# Finding a crystal with a given maximum zone-centre phonon frequency without LO shift among crystals that contain sulfur

We had 12 crystals that contain sulfur and wanted one with a maximum zone-centre phonon frequency without LO shift of 204 cm⁻¹, give or take 7 cm⁻¹. Each candidate took its own SevenNet-0 calculation in SevenNet, one after the other. Here is the volume per atom for each candidate, as known from earlier calculations.

```
candidate	structure	volume per atom (Å³)
Zr2SN	P4/mmm	14.9
Ge2Sb2Te3S2	Cm	31.5
Sn4PbTe4S	R3m	31.7
CaMnS2	R3m	26.6
Ni2SeS	P3m1	16.9
MnCdS2	P3m1	24.1
PtS	P4_2/mmc	19.1
MgCd4Se2S3	Cm	21.5
GeSb2Te3S	Imm2	30.9
Mg4Te2SeS	C2/m	23.1
Mg5SeS4	I4/mmm	18.5
ScInS3	P6_3/mmc	23.7
```

For crystals that contain sulfur, earlier results suggested that when the volume per atom was larger, the maximum zone-centre phonon frequency without LO shift was mostly lower. That steered the choice.

We started with Sn4PbTe4S, which gave 169 cm⁻¹. With the result below the target, we chose CaMnS2, which had a smaller volume per atom at 26.6 Å³, and got 279 cm⁻¹. From the last two results, a straight line gave about 30.1 Å³ as the volume per atom to aim for. Among the remaining crystals GeSb2Te3S was closest, at 30.9 Å³, and it gave 200 cm⁻¹. So this was the crystal we had been looking for.